# Finding the pressure that gives LaAlGe (I4_1md) a wanted lattice parameter a

We want the lattice parameter a of LaAlGe (I4_1md) to come to 4.3444 Å, within 0.0020 Å, by changing the pressure. Calculations with r2SCAN in the unnamed code show when it does. Only the settings 0, 0.5, 1 and 1.5 GPa are available for runs.

We start at 0.5 GPa and get 4.3659 Å. Because pressure usually shortens the lattice parameters, a value that is too high points to 1.5 GPa. That run gives 4.3441 Å. The result is within the tolerance, so no more runs are needed. The search took two runs. For exactly 4.3444 Å, interpolation between the runs gives about 1.486 GPa.